# Determination of the pressure giving a set heat capacity at 300 K for KBr (rock salt)

Question: at which pressure does the heat capacity at 300 K of KBr (rock salt) reach 25.27 J/(K·mol of atoms), within 0.08 J/(K·mol of atoms)? Answered by calculations with PBEsol in VASP. Runs can be made only at 0, 1.5, 3 and 6 GPa.

First run, at 0 GPa: 25.96 J/(K·mol of atoms). Since the first run already sat at an end of the range and came out too high, every remaining candidate lies on one side of it. Next: 1.5 GPa. Result: 25.22 J/(K·mol of atoms). That meets the target of 25.27 J/(K·mol of atoms) within the tolerance, so no further run is needed. For exactly 25.27 J/(K·mol of atoms), interpolation between runs points to about 1.40 GPa.